The search covers 8 crystals that contain potassium. Target: a formation energy of -0.46 eV/atom, tolerance 0.10 eV/atom. Each candidate is calculated separately with LAK in VASP 6.6.1.

Candidate volumes per atom from earlier calculations are tabulated below.

| candidate | volume per atom (Å³) |
|---|---|
| KCdCl3 (cubic perovskite) | 28.611 |
| KBeSb (P6_3/mmc) | 28.427 |
| KO (P-62m) | 17.904 |
| K2Ca2SbAs (P4mm) | 36.447 |
| K3NaTe2O8 (P-3m1) | 17.049 |
| K2CrF6 (Fm-3m) | 14.347 |
| K2SnBr6 (P4/mnc) | 32.767 |
| ThK2F6 (P-62m) | 15.702 |

Earlier results for crystals that contain potassium show that a larger volume per atom mostly goes with a higher formation energy. This guides the choice among crystals that contain potassium.

Candidate 1: K3NaTe2O8. Result: -1.62 eV/atom.

The result is below the target, so the next candidate has a larger volume per atom: KBeSb, at 28.427 Å³. It gives -0.30 eV/atom.

Since the value exceeds the target, KO is chosen next for its smaller volume per atom of 17.904 Å³. Result: -1.26 eV/atom.

Search closed without a match. The results so far and the search rule place the wanted crystal at a volume per atom between 17.904 Å³ and 28.427 Å³. None of the untried candidates falls in that interval. Closest result: KBeSb, at -0.30 eV/atom.